**On the biaxial strain in the (10-10) plane required for a given density of SiPbC2 (P3m1)**

At which biaxial strain in the (10-10) plane does the density of SiPbC2 (P3m1) come to 7.61 g/cm³, within 0.01 g/cm³? Calculations with PBE, carried out in the unnamed plane-wave code, are used to answer this. The settings for which runs can be made are limited to -1.5, -1, -0.5 and 0 %. Values between or beyond these cannot be calculated.

The search begins at 0 %, where the result is 7.50 g/cm³. With the value too low, the choice of the next setting follows from physics: stretching a crystal usually lowers its density. The run at -0.5 % gives 7.56 g/cm³. Drawing a straight line through the last two points puts the target near -0.92 %. The next run is therefore made at -1 %, the nearest available setting, and gives 7.62 g/cm³. The target is thus met within the tolerance, and the search concludes after three runs.